At which strain along [001] under uniaxial stress does the energy of the first bright exciton of HfTiO4 (I4_1md) come to 3.50 eV, within 0.01 eV? This was determined from HSE06+BSE calculations in VASP. The crystal structures had been relaxed beforehand with HSE06, a different method from the one used here. Calculations can be carried out at 0, +1.2, +2.4 and +3.6 % only.

The initial run was done at 0 % and yields 3.59 eV. +1.2 % was taken next, giving 3.54 eV. This follows because the first run, made at an extreme setting, was too high, so only settings on one side were left. A straight line through the last two runs reaches the target at about +2.2 %. The nearest available setting is +2.4 %, which gives 3.50 eV. With 3.50 eV at +2.4 %, the target of 3.50 eV is met. In total, three runs were needed.